The question is at which biaxial strain in the (001) plane the mean nearest-neighbour distance of Al2Ni9Pd (P4/mmm) reaches 2.460 Å, within 0.002 Å. I answered it with PET-OMat-S calculations in UPET. For this one, runs can be done at -3, -2, -1 and 0 % and nowhere in between.

At −2 % the result is 2.486 Å. The value so far is too high. Since stretching a crystal usually moves its atoms apart, the next setting to try is −3 %, and that gives 2.460 Å. The result is within the tolerance around the target, which ends the search after two runs.